Target: a mean nearest-neighbour distance of 2.0866 Å, within 0.0200 Å. Candidates: 12 crystals that contain iron. Method: PBEsol in VASP 6.6.1, one candidate per run.

The candidates and their known mean atomic masses:

```json
[
  {"candidate": "Fe7W", "structure": "Im-3m", "mean atomic mass (u)": 71.84},
  {"candidate": "FeS2", "structure": "Pnnm", "mean atomic mass (u)": 39.99},
  {"candidate": "Ca2FeCuO4", "structure": "P4/mmm", "mean atomic mass (u)": 32.94},
  {"candidate": "Cd2Fe3Co3C2", "structure": "P4mm", "mean atomic mass (u)": 59.32},
  {"candidate": "MnFePt6", "structure": "I4/mmm", "mean atomic mass (u)": 160.16},
  {"candidate": "Zn4Fe4CO", "structure": "Pmmm", "mean atomic mass (u)": 51.29},
  {"candidate": "Fe2Ni2Pd3Pt", "structure": "Amm2", "mean atomic mass (u)": 92.93},
  {"candidate": "FeAgO2", "structure": "R-3m", "mean atomic mass (u)": 48.93},
  {"candidate": "LiFeNi3AgO8", "structure": "R3m", "mean atomic mass (u)": 33.91},
  {"candidate": "LaFeNi4", "structure": "P-6m2", "mean atomic mass (u)": 71.59},
  {"candidate": "MnFeMo2", "structure": "P4/mmm", "mean atomic mass (u)": 75.67},
  {"candidate": "Mn4Fe3Pt", "structure": "Pmmm", "mean atomic mass (u)": 72.80}
]
```

Earlier results for crystals that contain iron show that those with a higher mean atomic mass mostly have a larger mean nearest-neighbour distance. This guides the choice of candidates. First, FeAgO2 is calculated. Result: 1.9677 Å. The result falls short of the target. Next comes LaFeNi4, whose mean atomic mass is higher at 71.59 u. Result: 2.4980 Å. A straight line through the two latest results gives a mean atomic mass of about 54.01 u. Zn4Fe4CO comes nearest with 51.29 u, and its result is 2.0985 Å. The search ends with this crystal.